## Looking through crystals of space group Imm2 for a crystal of the right effective hole mass

Out of 11 crystals of space group Imm2, which one has an effective hole mass of 0.17 mₑ, to within 0.01 mₑ? I calculated the candidates one by one with r2SCAN in VASP 6.6.1. The atomic positions and cell shapes were taken from a prior PBEsol relaxation.

From earlier calculations, the band gap of each candidate is already known:

```
candidate    band gap (eV)
Al5As3P2              1.75
SiGe                  0.61
Al3SbAsP              1.39
Sc2AlGaN4             1.17
YScAlN3               0.98
YScGaN3               1.39
Al3AsP2               1.79
Si5Sn                 0.49
AlGaInAs3             0.99
Si3Ge2Sn              0.46
AlGa4In2Sb7           0.44
```

In crystals of space group Imm2, the band gap and effective hole mass have tended to move together in earlier results: a larger band gap mostly means a larger effective hole mass. That guides the search.

The first candidate is YScGaN3, with an effective hole mass of 0.48 mₑ. Too high, so the next choice is AlGa4In2Sb7, whose band gap is smaller at 0.44 eV. The result is 0.08 mₑ. Fitting a straight line to the last two results suggests a band gap of about 0.65 eV. Among the remaining candidates, SiGe (0.61 eV) is nearest, and it gives 0.16 mₑ. That is within tolerance, so this crystal is the answer to the search.